Using LDA in CP2K 2026.2, we calculate the effective electron mass of 11 crystals of space group Imm2 one by one until a value of 0.517 mₑ, within 0.020 mₑ, turns up. All structures used here come from a prior relaxation with PBEsol.

From earlier calculations, the minimum direct gap of each candidate is already known:

\begin{tabular}{lr}
\hline
candidate & minimum direct gap (eV) \\
\hline
Zn3CdHgSe5 & 0.31 \\
AlInCu2O4 & 1.02 \\
Mg2Hg3Te5 & 0.32 \\
Zn5TeSeS3 & 1.02 \\
ScAlInN3 & 2.02 \\
AlGaInAs3 & 0.32 \\
Si2GeSn3N8 & 1.02 \\
AlGa2In2N5 & 0.93 \\
MgZnHgTe3 & 0.68 \\
YAlInN3 & 1.36 \\
Si4GeSn & 0.33 \\
\hline
\end{tabular}

Earlier results for crystals of space group Imm2 show that those with a larger minimum direct gap mostly have a larger effective electron mass. We use this to guide the choice. Candidate one: Mg2Hg3Te5. Result: 0.034 mₑ. That's too low, so next is a crystal with a larger minimum direct gap: YAlInN3, at 1.36 eV. It gives 0.172 mₑ. Because the result is too low, ScAlInN3 is calculated next. Its minimum direct gap of 2.02 eV is larger, and it yields 0.515 mₑ. This is the crystal we were looking for, so the search ends here.